This section looks at the minimum optical phonon frequency of NbAl3 (I4/mmm). We look for the strain along [001] under uniaxial stress where it equals 168.9 cm⁻¹, within 0.8 cm⁻¹. All runs use PBEsol in VASP. Only the following settings are possible for the runs: 0, +1.2, +2.4 and +3.6 %.

The first run is at +3.6 %. It gives 158.5 cm⁻¹. The search started at one end of the range, and the result was too low. That leaves only the settings on one side. I chose +2.4 % for the next run. The result was 164.1 cm⁻¹. Fitting a straight line to the last two runs, we expect the target at about +1.4 %. We run at +1.2 %, as close as we can get. The result is 169.4 cm⁻¹. This meets the target. The setting is +1.2 %, and the value is 169.4 cm⁻¹. The search took three runs.

Here are all the runs, from first to last.

| strain (%) | min. optical phonon at Γ (cm⁻¹) |
|---|---|
| 3.6 | 158.5 |
| 2.4 | 164.1 |
| 1.2 | 169.4 |